The search covers 9 crystals of space group P4mm. Its aim is a band gap of 2.92 eV, within 0.10 eV. Each step is one calculation with rSCAN in Quantum ESPRESSO. The structures used here come from an earlier relaxation with r2SCAN.

The following table lists each candidate with its mean atomic mass.

```
candidate	mean atomic mass (u)
TiAlNiRu	58.7
LiNbO3	29.6
NaNbO3	32.8
CsNbO3	54.8
Ta2NbRu4W	130.4
MgTiO3	24.0
TaAlNiRu	91.9
NbAlNiRu	69.9
KNbO3	36.0
```

The choice of candidate follows a rule for crystals of space group P4mm. In earlier results, a higher mean atomic mass mostly came with a smaller band gap.

The first candidate is KNbO3. Its band gap comes out as 2.00 eV. This is below the target. The next candidate should have a lower mean atomic mass. The choice is LiNbO3 (29.6 u), which gives 2.43 eV. A result that is too low calls for a lower mean atomic mass. The candidate MgTiO3 has 24.0 u. It yields 3.53 eV. The search ends without a match. The results so far and the rule that guided the search place the wanted mean atomic mass between 24.0 u and 29.6 u. No untried candidate has a mean atomic mass in that range. The closest result was that of LiNbO3, at 2.43 eV.